Exercise: search 10 crystals that contain gallium for a minimum direct gap of 0.7 eV. The tolerance is 0.1 eV. We calculate one candidate at a time with PBEsol in the unnamed code. Earlier calculations give the mean nearest-neighbour distance of each candidate. The table below lists these values.

| candidate | structure | mean nearest-neighbour distance (Å) |
|---|---|---|
| GaInS2 | Pmn2_1 | 2.38 |
| Zn2GaCuS4 | I-42m | 2.29 |
| ScGa3O6 | Cm | 1.92 |
| AlGa3As2P2 | R3m | 2.39 |
| Al2GaInSb4 | P-4m2 | 2.68 |
| Rb4TaGaF12 | P-3m1 | 2.10 |
| GaInC3N6 | R3c | 1.39 |
| AlGa2BN4 | Cm | 1.74 |
| AlGaInN3 | P6_3mc | 1.94 |
| YGa3N4 | Cm | 1.98 |

For crystals that contain gallium, earlier results link the mean nearest-neighbour distance to the minimum direct gap. A larger mean nearest-neighbour distance mostly comes with a smaller minimum direct gap. The search follows this trend.

Step 1: calculate ScGa3O6. The result is 2.8 eV. We are above the target. We therefore move to a larger mean nearest-neighbour distance. The candidate Al2GaInSb4 has 2.68 Å and gives 0.5 eV. This is too low. So we choose a crystal with a smaller mean nearest-neighbour distance: AlGa3As2P2, with 2.39 Å. It gives 1.1 eV. Consider the range that the search rule and the earlier results allow. The wanted mean nearest-neighbour distance lies between 2.39 Å and 2.68 Å. We check the untried candidates against this range. None of them falls inside it. The best result remains 0.5 eV, obtained for Al2GaInSb4.